## Search over share of Sb replaced by As for a chosen lattice parameter c of AlGa2InSb4 (Pm)

I want the share of Sb replaced by As that brings the lattice parameter c of AlGa2InSb4 (Pm) to 7.384 Å, within 0.030 Å, and I find it through PBEsol calculations in the unnamed code. The workflow only runs at a fixed set of settings, so I can choose among 0, 25, 50, 75 and 100 % and no other values.

I start at 100 %, which gives 7.034 Å. Run one was made at the extreme setting and fell short of the target. With the remaining settings all on one side, 75 % came next. Its result was 7.163 Å. Drawing a straight line through the last two points, I expect the target at about 32 %. The run at 25 %, the nearest setting, gives 7.469 Å. The straight line through the last two results crosses the target at about 39 %. At the nearest setting, 50 %, I get 7.324 Å. Between the neighbouring settings 25 % and 50 % the result passes 7.384 Å, but it lands within the tolerance at neither. The nearest result is 7.324 Å, at 50 %. A straight-line estimate places the target at about 40 %.